The question was which of 12 crystals of space group Imm2 has an isotopically pure lattice thermal conductivity at 300 K of 54 W/(m K), within 1 W/(m K). I calculated the isotopically pure lattice thermal conductivity at 300 K one candidate at a time with PBEsol in VASP. Here is the transverse speed of sound for each candidate, taken from earlier calculations:

```
candidate  transverse speed of sound (km/s)
AgSi2P3                               3.323
Si9Pb                                 3.723
In5As4P                               2.249
Ga5As4P                               2.976
Al2GaP3                               4.038
Zn2HgSe2S                             1.948
ZnCd2Te3                              1.689
Al5As4P                               3.432
Cd3TeSeS                              1.653
ZnCd2S3                               2.158
Si9Ge                                 4.781
GaInBP3                               3.484
```

To choose, I relied on what earlier results show for crystals of space group Imm2: where the transverse speed of sound is higher, the isotopically pure lattice thermal conductivity at 300 K is mostly higher too. Starting with Si9Pb, I got an isotopically pure lattice thermal conductivity at 300 K of 25 W/(m K). The value was below the target. Going to a higher transverse speed of sound meant Si9Ge, at 4.781 km/s, which gave 53 W/(m K). That puts it within the tolerance, so I stopped the search with this crystal.